The aim is to find the pressure at which InPd (CsCl type) has a mean nearest-neighbour distance of 2.8026 Å within 0.0030 Å, using PBE calculations in ABINIT 10.8.3. Runs are available only at 0, 3, 6 and 9 GPa.

We begin at 0 GPa and obtain 2.8653 Å. Because pressure usually brings the atoms closer together, a value that is too high calls for a move toward 3 GPa. That run gives 2.8417 Å. From the last two runs, a straight line places the target at roughly 8.0 GPa, so the nearest available setting, 9 GPa, is run next and gives 2.8028 Å. This is within the tolerance, and the search ends.